Among 13 crystals of space group Imm2, the crystal with a mean nearest-neighbour distance of 2.17 Å, within 0.02 Å, was searched for by calculating candidates individually with r2SCAN in GPAW.

The following table gives the known mean atomic mass of each candidate.

```
candidate   mean atomic mass (u)
TaNbAsP                       95
Ca3ZnO4                       31
Al2GaBi3                     125
CsRbPdBr5F                    83
ZrTiNbN3                      46
In2B3As5                      64
VWN2                          66
Al2GaAs3                      58
SiGe9                         68
CsRbSiI5Br                   107
Al2GaSb3                      81
ZrHf3N4                       85
TiTaNbN3                      61
```

The selection relied on a trend seen in earlier results for crystals of space group Imm2, in which a higher mean atomic mass usually accompanies a larger mean nearest-neighbour distance.

The search started with SiGe9, yielding 2.44 Å. The result lies above the target. The next candidate, ZrTiNbN3, has a lower mean atomic mass (46 u) and gave 2.17 Å. The target is met by ZrTiNbN3, with a value of 2.17 Å, after two runs.